The target is an ionisation energy of 5.970 eV, with a tolerance of 0.060 eV, and the candidates are 9 sheets that contain gallium. Their ionisation energy is calculated individually with LDA in SIESTA 5.4.2. The following table lists the candidates together with their mean nearest-neighbour distance, taken from earlier calculations.

```
candidate	form	mean nearest-neighbour distance (Å)
GaTe	2 layers	2.536
GaSe	3 layers	2.441
Ga2SeS	2 layers	2.366
Ga3Se2S	single layer	2.386
GaIn2Se2S	single layer	2.487
Ga2S3	single layer	2.390
ScGaS3	single layer	2.331
GaIn2Se3	single layer	2.507
GaGeTe	single layer	2.496
```

For sheets that contain gallium, previous calculations indicate that the ionisation energy is mostly lower where the mean nearest-neighbour distance is larger. The candidates are selected on this basis.

Starting with GaIn2Se2S, one obtains 6.138 eV. The result exceeds the target. The next candidate is therefore GaIn2Se3, whose mean nearest-neighbour distance is larger at 2.507 Å. Its result is 6.071 eV. Too high a result calls for a larger mean nearest-neighbour distance. The candidate GaTe, at 2.536 Å, gives 4.904 eV. No match was found. The mean nearest-neighbour distance of the wanted crystal should fall between 2.507 Å and 2.536 Å, judging by the results so far and the guiding rule, and no candidate left untried lies in that interval. Among the crystals computed in three runs, GaIn2Se3 came closest, with 6.071 eV.